# Search for a target longitudinal speed of sound among crystals of space group Cm

The search seeks, among 11 crystals of space group Cm, one with a longitudinal speed of sound of 6.896 km/s to within 0.200 km/s, calculating each candidate in turn with PET-OMAD-S in UPET 0.3.1.

The volume per atom of each candidate, known from earlier calculations, is listed below.

```
candidate      volume per atom (Å³)
Al2Ga3InN6                     11.7
Y3Sc2Al3N8                     11.3
Al4Ga3InAs2P6                  21.5
Nb3V3CN5                        9.5
Zn3CdTeSe2S                    24.3
Cu2SnS3                        19.6
Zn3CdS4                        20.5
Si4SnC5                        11.3
GaIn5As3P3                     25.9
ZnCdSe2                        25.1
Al3SbAs2                       24.9
```

In earlier results for crystals of space group Cm, those with a larger volume per atom mostly showed a lower longitudinal speed of sound. Candidates are chosen with this in mind. The first candidate, Cu2SnS3, gives a longitudinal speed of sound of 4.389 km/s. Too low, so the search turns to a smaller volume per atom, choosing Y3Sc2Al3N8 (11.3 Å³), which gives 8.054 km/s. The value is too high. Al2Ga3InN6 is calculated next, because its volume per atom of 11.7 Å³ is larger. The result is 7.411 km/s. No untried candidate has a volume per atom between 11.7 Å³ and 19.6 Å³, the interval in which the sought crystal is expected to lie according to the results so far and the rule guiding the search. The search therefore closed with Al2Ga3InN6 as the closest case, at 7.411 km/s.